Searching crystals that contain gallium for a crystal with a given band gap

The task is to find which of 11 crystals that contain gallium has a band gap of 1.94 eV, within 0.08 eV. The band gap is calculated for one candidate at a time with PBE in VASP 6.6.1. Values of the mean nearest-neighbour distance, known from earlier calculations, are available for every candidate:

| candidate | mean nearest-neighbour distance (Å) |
|---|---|
| Ga5In3As4N4 (P3m1) | 2.23 |
| Al2GaInAsP3 (Pmm2) | 2.42 |
| Mn3GaN (Pm-3m) | 2.04 |
| Lu2AlGa2N5 (I4mm) | 2.04 |
| ScGa2Mo (Pmm2) | 2.80 |
| AlGa3Sb3As (P3m1) | 2.61 |
| GaAuTe2 (Cmmm) | 2.90 |
| AlGa2InO6 (P-3m1) | 1.98 |
| Zn2GaCuSe4 (I-42m) | 2.45 |
| TaGaO4 (I4_1/amd) | 1.86 |
| Y3Sc2GaN6 (P4mm) | 2.22 |

In crystals that contain gallium, the band gap is mostly smaller when the mean nearest-neighbour distance is larger, as earlier results show. The search uses this trend to pick candidates. For Al2GaInAsP3, the first candidate, the result is 1.45 eV. To raise the result, the search moves to a smaller mean nearest-neighbour distance, choosing Ga5In3As4N4 (2.23 Å). Its result is 0.00 eV. The rule of thumb fails for Ga5In3As4N4, whose result is further from the target. Other factors besides mean nearest-neighbour distance play a part, and the search continues. With the value too low, TaGaO4 follows, with a smaller mean nearest-neighbour distance of 1.86 Å. It yields 3.64 eV. Too high. The next candidate, Y3Sc2GaN6, has a larger mean nearest-neighbour distance of 2.22 Å and gives 0.25 eV. Since the value is below the target, a crystal with a smaller mean nearest-neighbour distance is chosen next. This is AlGa2InO6, at 1.98 Å, and it gives 1.97 eV. The value meets the target 1.94 eV within the tolerance, so this crystal is the result of the search.